## Si3Ge4C (Cm): finding the thickness of a film with (010) faces that gives the wanted mean nearest-neighbour distance

Here we look for a thickness of a film with (010) faces that brings the mean nearest-neighbour distance of Si3Ge4C (Cm) to 2.1558 Å. The tolerance is 0.0020 Å. The runs use PBEsol in GPAW. Only a fixed set of settings can be run: 3.8, 5.6, 7.5 and 9.4 Å.

We start at 3.8 Å. The result is 2.1024 Å. The first run sat at one end of the settings, and the value was too low. There is nowhere to go but the other way. So the next run uses 7.5 Å, which gives 2.1571 Å. This is close enough to the target of 2.1558 Å, and we stop after two runs.